Question: at which biaxial strain in the (001) plane does the density of ZnCdSe2 (P-4m2) reach 5.49 g/cm³, within 0.01 g/cm³? The answer is obtained from PBEsol calculations in GPAW 26.7.0. Calculations are available only at 0, +1, +2 and +3 %.

At 0 %, the calculation yields 5.57 g/cm³. It is known that stretching a crystal usually lowers its density. As the value so far is too high, the search continued with +1 %. The result was 5.53 g/cm³. The straight line through the previous two results meets the target at roughly +2.0 %, so the next run is at +2 %, the closest setting available. It gives 5.49 g/cm³. This meets the target within the tolerance. No further runs were made.